The task: find the pressure at which CF4 (C2/c) has a change in volume per atom of -9.21 %, to within 0.50 %. Each run is an r2SCAN+D4 calculation in the unnamed code. The choice is limited to 1, 2, 3 and 4 GPa, the only settings at which runs can be made.

The search begins at 2 GPa, which gives -13.79 %. Too low. To learn which way to move, we run a second time at 1 GPa and get -8.89 %.

The result is within the tolerance, so no more runs are needed. The search took two runs. Between the runs, exactly -9.21 % would lie at about 1.07 GPa, by interpolation.